Finding a crystal with a chosen volume per atom among crystals of two elements

This section records a search among 12 crystals of two elements for one with a volume per atom of 13.854 Å³, with a tolerance of 1.000 Å³. Candidates are calculated one after another with rSCAN using VASP.

For every candidate, the mean atomic mass is known in advance:

| candidate | mean atomic mass (u) |
|---|---|
| AlNi (CsCl type) | 42.8 |
| AlIn (P4/mmm) | 70.9 |
| AuHg3 (Cu3Au type) | 199.7 |
| InBi (zinc blende) | 161.9 |
| TiRu (CsCl type) | 74.5 |
| Al2O3 (R3m) | 20.4 |
| LaI2 (fluorite) | 130.9 |
| GaIn2 (P-62m) | 99.8 |
| YAs (rock salt) | 81.9 |
| ReMo3 (P4/mmm) | 118.5 |
| HgTe (zinc blende) | 164.1 |
| V3Ge (Pm-3n) | 56.4 |

For crystals of two elements, previous results indicate that the mean atomic mass and the volume per atom tend to rise together, a higher mean atomic mass mostly accompanying a larger volume per atom. The next candidate is chosen with this in mind.

1. First, AlIn is calculated, giving a volume per atom of 21.476 Å³.
2. The value is too high. A crystal with a lower mean atomic mass is taken next, AlNi (42.8 u), and gives 11.674 Å³.
3. The last two results, taken on a straight line, point to a mean atomic mass of about 49.0 u. Of those still untried, V3Ge (56.4 u) lies closest, and it gives 13.251 Å³.

The search therefore ends here, after three runs, with this crystal as the answer.